Finding the biaxial strain in the (001) plane that sets the minimum direct gap of Zr2HfTiO8 (I-42m)

We look for the biaxial strain in the (001) plane at which Zr2HfTiO8 (I-42m) has a minimum direct gap of 3.884 eV. A deviation of up to 0.009 eV is accepted. Each run is an r2SCAN calculation with the unnamed plane-wave code. Runs are only possible at 0, +0.75, +1.5 and +2.25 %.

The first run, at 0 %, gives 4.064 eV.

The opening run used one end of the settings. Its value is above what we want. Only the settings on one side can help now. With +1.5 %, the result is 3.953 eV.

A linear estimate from the last two points puts the target near +2.43 %. We run +2.25 %, the closest setting. It gives 3.889 eV.

This matches 3.884 eV within the tolerance. No further runs are needed.